## Finding the biaxial strain in the (0001) plane that gives BaSr2Ti3O9 (P-3m1) a target mean nearest-neighbour distance

Target: a mean nearest-neighbour distance of 2.1352 Å ± 0.0020 Å for BaSr2Ti3O9 (P-3m1). The setting varied is biaxial strain in the (0001) plane, and each run is a PBE calculation in VASP 6.6.1. The available settings are limited to -2, -1, 0, +1 and +2 %.

The search begins at +2 %, which yields 2.1614 Å.
It is known that stretching a crystal usually moves its atoms apart. As the value at this point was too high, +1 % was chosen next and returned 2.1538 Å.
A straight line through the last two runs reaches the target at about -1.4 %. The nearest available setting is -1 %, which gives 2.1356 Å.
This is within the tolerance of the target, so the search ends here.